Search over biaxial strain in the (0001) plane for a target minimum direct gap of CaMgC2O6 (R-3)

This search looked for the biaxial strain in the (0001) plane that brought the minimum direct gap of CaMgC2O6 (R-3) to 5.343 eV, within 0.005 eV, using PBEsol calculations in VASP. No runs were possible at settings other than -3, -2, -1 and 0 %.

The first run, at 0 %, gave 5.433 eV.

The value from the first run, made at the edge of the available settings, was too high. This left settings on one side only. −2 % came next and gave 5.379 eV.

A linear estimate from the last two runs put the target at about −3.3 %, so the next run was at −3 %, the closest setting available. It gave 5.342 eV.

That value was close enough to 5.343 eV, and the search stopped there, having taken three runs.